### Tuning the density of LaDyNi2C4 (Amm2) by biaxial strain in the (001) plane

At which biaxial strain in the (001) plane does the density of LaDyNi2C4 (Amm2) reach 7.51 g/cm³, within 0.01 g/cm³? We answered this with calculations using SevenNet-l3i5 in SevenNet. Calculations are available only at -1.2, 0, +1.2 and +2.4 %, so the answer is limited to these settings.

At 0 %, the starting point, the result is 7.42 g/cm³.

So far the result is too low. Because stretching a crystal usually lowers its density, the search continued with -1.2 % and obtained 7.51 g/cm³. That is close enough to the target, 7.51 g/cm³, and the search stops here after two runs.